## Finding the thickness of a film with (11-20) faces at which MgZnO2 (R3m) has the band gap we want

The goal is a band gap of 2.12 eV for MgZnO2 (R3m), within 0.01 eV. We look for the thickness of a film with (11-20) faces that gives it. The runs use PBEsol in SIESTA. One point on the geometry. The structures come from an earlier relaxation with PBE. Nothing between the listed points is computed. The available settings are 4.9, 6.5, 8.2 and 9.8 Å.

The search begins at 8.2 Å, which gives 1.96 eV. This falls short. One run cannot show the direction, so we check 9.8 Å. It gives 1.91 eV. We moved away from the target. Turning around, we run at 6.5 Å and get 2.10 eV. That step went the right way, but not far enough. So we go further, to 4.9 Å. It gives 2.13 eV. That result falls inside the tolerance. The search ends here, with four runs in total.

All the runs are collected in the table that follows. The order is the order in which they were made.

| thickness (Å) | band gap (eV) |
|---|---|
| 8.2 | 1.96 |
| 9.8 | 1.91 |
| 6.5 | 2.10 |
| 4.9 | 2.13 |